# Finding a set formation energy among crystals of space group Pmmn that contain germanium

Task: among 8 crystals of space group Pmmn that contain germanium, find one with a formation energy of -0.2843 eV/atom, within 0.0080 eV/atom. Method: MACE-MPA-0. Program: MACE. One candidate per run. Earlier calculations give the mean nearest-neighbour distance of each candidate. The table lists them.

| candidate | mean nearest-neighbour distance (Å) |
|---|---|
| Cs3CuGe4 | 2.962 |
| Rb3AuGe4 | 2.933 |
| Ni4SiGe | 2.352 |
| Cs3AuGe4 | 3.015 |
| NiPtGe | 2.397 |
| WSiGe | 2.629 |
| Pd4SiGe | 2.484 |
| Ni3Si2Ge | 2.367 |

The choice uses a trend seen before in crystals of space group Pmmn that contain germanium. Crystals of this kind with a larger mean nearest-neighbour distance mostly have a higher formation energy.

Ni3Si2Ge is calculated first. The formation energy is -0.3525 eV/atom. The result is too low. Next is a crystal with a larger mean nearest-neighbour distance: Pd4SiGe, with 2.484 Å. It gives -0.4745 eV/atom. Pd4SiGe moved the value away from the target, against the rule of thumb. The mean nearest-neighbour distance alone does not decide the result. The search continues. Since the value lies below the target, Cs3AuGe4 is chosen for its larger mean nearest-neighbour distance of 3.015 Å. It yields -0.2851 eV/atom. It matches -0.2843 eV/atom within the tolerance. The search ends with this crystal.